**The shear strain between [1-100] and [11-20] required for a chosen mean nearest-neighbour distance in Cr2AlC (P6_3/mmc)**

Our task is to locate the shear strain between [1-100] and [11-20] that brings the mean nearest-neighbour distance of Cr2AlC (P6_3/mmc) to 2.0925 Å, within 0.0006 Å, by means of LDA calculations in CP2K 2026.2. The admissible settings for a run are 0, +1.12, +2.25 and +3.38 %. No other values can be treated.

The first run, at +3.38 %, gives 2.0844 Å. The first run was placed at one end of the range of settings, and its result came out too low. Only settings on one side are left to try, so the search moves to +2.25 %, which gives 2.0884 Å. Drawing a straight line through the two most recent points, we expect the target at roughly +1.1 %. The closest setting we can use is +1.12 %. It gives 2.0924 Å. The result therefore meets the target within the tolerance. In total, three runs were needed.

The following table gathers the runs just described, arranged in the order in which they were performed.

| strain (%) | mean nearest-neighbour distance (Å) |
|---|---|
| 3.38 | 2.0844 |
| 2.25 | 2.0884 |
| 1.12 | 2.0924 |